Searching crystals of space group R3 that contain oxygen for a given Debye temperature

Problem: from 9 crystals of space group R3 that contain oxygen, find a crystal with a Debye temperature of 752.27 K (tolerance 20.00 K). The Debye temperature is computed with PBEsol in the unnamed code for one candidate at a time. The search is guided by the mean atomic mass, which is known for all candidates:

| candidate | mean atomic mass (u) |
|---|---|
| ScFeBi2O6 | 61.48 |
| ScAlGa2O6 | 30.74 |
| PbSb2O6 | 60.75 |
| Zn2GeSnO6 | 41.81 |
| SnSb2O6 | 50.91 |
| ScAl2GaO6 | 26.46 |
| Mg2Zn3CdO6 | 37.76 |
| SrZnSn2O6 | 48.64 |
| GeSb2O6 | 45.79 |

For crystals of space group R3 that contain oxygen, earlier results suggest that a higher mean atomic mass usually comes with a lower Debye temperature, so the choice follows that trend. For SnSb2O6, chosen first, the result is 249.62 K. This is too low, so a crystal with a lower mean atomic mass is taken next: ScAl2GaO6, with 26.46 u. It gives 753.39 K. This crystal is the one sought, and the search ends.